Finding the biaxial strain in the (010) plane that gives FeCoNiPt (Pmmm) a chosen strain normal to the plane

The question is what biaxial strain in the (010) plane brings the strain normal to the plane of FeCoNiPt (Pmmm) to -1.65 %, give or take 0.30 %. It is settled by PET-OMat-S calculations in UPET. The available settings are -2.4, -1.2, +1.2 and +2.4 %, and no others.

At -1.2 %, the first calculation gives 1.43 %.
So far the result is too high. It is known that a crystal that is stretched in a plane usually gets thinner across it. The search therefore moves to +1.2 %, which gives -1.45 %.
That is within the tolerance, so the search ends here.